Among 15 films with (001) faces, you look for an ionisation energy of 6.59 eV, with a tolerance of 0.10 eV. The calculations run one by one in VASP with PBE.

Earlier calculations give the band gap for every candidate. We collect these values in the following table.

| candidate | crystal structure | film | band gap (eV) |
|---|---|---|---|
| CsGaS2(001) | C2/c | 5.5 Å | 2.8 |
| Y2ZrCdO6(001) | P2_1/c | 11.5 Å | 2.0 |
| Li2CO3(001) | C2/c | 8.7 Å | 5.0 |
| MgTiO3(001) | C2/m | 5.9 Å | 3.4 |
| SnF2(001) | P4_12_12 | 10.6 Å | 3.3 |
| ZrSiO4(001) | I4_1/a | 13.3 Å | 4.0 |
| Li2CrO3(001) | C2/c | 4.7 Å | 0.7 |
| Ge(001) | P4_32_12 | 5.4 Å, H-capped | 1.8 |
| ScNbO4(001) | I4_1/a | 5.3 Å | 3.7 |
| CaMg2ZnO4(001) | – | 9 Å, Ca at the surface | 1.2 |
| LiInO2(001) | I4_1/amd | 7.1 Å | 0.9 |
| NaGdO2(001) | I4_1/amd | 8.0 Å | 2.4 |
| HfTiO4(001) | P2_1/c | 10.4 Å | 2.6 |
| LuScO3(001) | – | 12 Å, O at the surface | 3.9 |
| SiGe4(001) | C2/m | 11.0 Å, H-capped | 1.2 |

We pick candidates with a simple rule that holds for films with (001) faces: a larger band gap usually comes with a higher ionisation energy.

You start with SiGe4(001), which gives 4.76 eV. To raise the value, you take CsGaS2(001), with a larger band gap (2.8 eV), and obtain 4.96 eV. The result lies below the target. You move to a larger band gap and pick ZrSiO4(001) (4.0 eV), which yields 7.39 eV. A straight line through the two latest results reaches the target at a band gap of about 3.6 eV. The best match left is ScNbO4(001) (3.7 eV), and it yields 7.11 eV. A linear estimate from the last two results points to a band gap near 3.1 eV. The closest remaining candidate is SnF2(001) (3.3 eV), which yields 5.60 eV. Joining the last two results by a straight line, you expect the target at a band gap of about 3.6 eV. You pick MgTiO3(001), at 3.4 eV, and get 6.67 eV. The value is close enough to 6.59 eV, so this crystal is the answer.